# Selection of a crystal by change in volume per atom from point defects in crystals that contain hafnium

The task was to identify which of 14 point defects in crystals that contain hafnium has a change in volume per atom of −1.3 % within 0.1 %. The change in volume per atom was computed successively for individual candidates with PBE+D3(BJ) in VASP.

Earlier calculations provide the distance to the site's neighbours for all candidates, as summarised below.

```
candidate    crystal structure                                                                defect  mean distance to neighbours (Å)
HfTiSe4                  P-3m1                                            Bi-doped, cell of 24 atoms                           2.9298
ZrHfS4                   P-3m1                                            Cl-doped, cell of 36 atoms                           2.6785
Hf4TeSe7                    Pm                                             S-doped, cell of 24 atoms                           2.5431
Hf4Te3Se3S2               P3m1                                            Nb-doped, cell of 36 atoms                           2.7277
Zr2HfS6                   C2/m                                                                25% Sb                           2.5935
HfTiSn2S8                 P3m1                                            In-doped, cell of 36 atoms                           2.5996
HfSnTe2S2                 P3m1  Ga-doped, −0.5% biaxial strain in the (0001) plane, cell of 24 atoms                           2.6767
ZrHf2SeS5                 P3m1                                            Sb-doped, cell of 36 atoms                           2.9446
HfSnTeSe3                 P3m1                                                               3.7% Cl                           2.8203
Hf2TiS6                   C2/m                                            Cl-doped, cell of 27 atoms                           2.6195
ZrHf2Se4S2                  Cm                                             N-doped, cell of 27 atoms                           2.0484
HfPt2Te5Se                P3m1                                             P-doped, cell of 36 atoms                           2.4493
ZrHfTe3Se                 P3m1                                            Br-doped, cell of 36 atoms                           2.7946
Zr2HfSeS5                 P3m1                                            As-doped, cell of 36 atoms                           2.7358
```

The choice of candidates was guided by earlier results for point defects in crystals that contain hafnium, in which a larger distance to the site's neighbours mostly goes with a larger change in volume per atom.

1. The search started with Cl-doped ZrHfS4, whose change in volume per atom comes out as −0.1 %.
2. Since the result is too high, S-doped Hf4TeSe7, whose distance to the site's neighbours is smaller at 2.5431 Å, was calculated next, giving −0.6 %.
3. A straight line through the two most recent results meets the target at a distance to the site's neighbours near 2.3535 Å. The nearest remaining candidate, P-doped HfPt2Te5Se with 2.4493 Å, gives −1.4 %.

This agrees with the target of −1.3 % within the tolerance, so this crystal is the one sought, identified after three runs.